**Searching crystals of four elements for a chosen elastic constant C11**

Among 14 crystals of four elements, we look for an elastic constant C11 of 108.73 GPa, within 3.00 GPa. Calculations with GFN1-xTB in tblite handle one candidate at a time. For each candidate, the volume per atom comes from earlier calculations. They are listed below.

| candidate | volume per atom (Å³) |
|---|---|
| Ga6BiPO14 (R3m) | 12.5 |
| In4BiAsP2 (R3m) | 30.2 |
| NbSi3Ge3C (R3m) | 18.8 |
| Al4SbAsP2 (P-42m) | 22.2 |
| NbW3Se2S6 (P3m1) | 17.2 |
| Si3Ge3SnC (R3m) | 20.3 |
| Al2Ga3As2P3 (R3m) | 22.4 |
| AlIn3P3N (P3m1) | 22.9 |
| Si5Ge3SnC3 (P3m1) | 17.1 |
| Al4Ga3As3P4 (R3m) | 22.0 |
| Ga2In3AsN6 (P3m1) | 15.1 |
| Al4SbAsP2 (I-42m) | 22.2 |
| Al2Ga6As7P (P3m1) | 23.2 |
| Al3GaAs3P (R3m) | 22.0 |

Earlier results for crystals of four elements show a pattern. Those with a larger volume per atom mostly have a lower elastic constant C11. That helps steer the search.

First up is Al2Ga6As7P, with a result of 101.54 GPa.

That is too low, so the next candidate should have a smaller volume per atom. The choice is Al2Ga3As2P3, whose volume per atom is 22.4 Å³. It gives 117.20 GPa.

This is above the target. A candidate with a larger volume per atom should help, and AlIn3P3N has one, at 22.9 Å³. Its result is 106.67 GPa.

This crystal is the one the search was looking for.